# The band gap of CaCdCl4 (single layer) as a function of strain along the line at right angles to a shortest lattice vector under uniaxial stress

I now ask what strain along the line at right angles to a shortest lattice vector under uniaxial stress brings the band gap of CaCdCl4 (single layer) to 4.74 eV, allowing a tolerance of 0.01 eV. To find out, I carried out a series of r2SCAN calculations in VASP. The atomic positions and cell shapes are those obtained by an earlier relaxation with PBE. The available data are limited to the settings -3, -1.5, 0, +1.5 and +3 %.

A first calculation at 0 % yields 4.71 eV. The result falls short of the target. To learn which way to proceed, I ran a second calculation at −3 %, with the result 4.74 eV. The result falls within the tolerance, and two runs were enough to reach it.